We have 9 crystals that contain magnesium, and we want the one whose maximum zone-centre phonon frequency without LO shift comes to 273.04 cm⁻¹, give or take 3.00 cm⁻¹. Each candidate gets its own PBE calculation in GPAW.

From earlier calculations, we already know the mean nearest-neighbour distance of each candidate:

<table>
<tr><th>candidate</th><th>structure</th><th>mean nearest-neighbour distance (Å)</th></tr>
<tr><td>Mg2MnIn</td><td>Heusler</td><td>2.96</td></tr>
<tr><td>MgTe</td><td>zinc blende</td><td>2.82</td></tr>
<tr><td>SrMgSe2</td><td>R-3m</td><td>2.90</td></tr>
<tr><td>Mg2Si</td><td>antifluorite</td><td>2.75</td></tr>
<tr><td>MgCu2Se2</td><td>P-4m2</td><td>2.55</td></tr>
<tr><td>MgZnBr4</td><td>Cmmm</td><td>2.60</td></tr>
<tr><td>MgPbS2</td><td>R3m</td><td>2.57</td></tr>
<tr><td>SrMgI4</td><td>R-3m</td><td>3.03</td></tr>
<tr><td>LiMgSb</td><td>half-Heusler</td><td>2.76</td></tr>
</table>

Among crystals that contain magnesium, earlier results show that a larger mean nearest-neighbour distance mostly comes with a lower maximum zone-centre phonon frequency without LO shift. This guides which candidate we try next.

The first candidate is MgPbS2, which gives 316.03 cm⁻¹. The result exceeds the target, so a larger mean nearest-neighbour distance is needed. Mg2Si has 2.75 Å and gives 274.46 cm⁻¹. That matches the target of 273.04 cm⁻¹, and we can stop after two runs.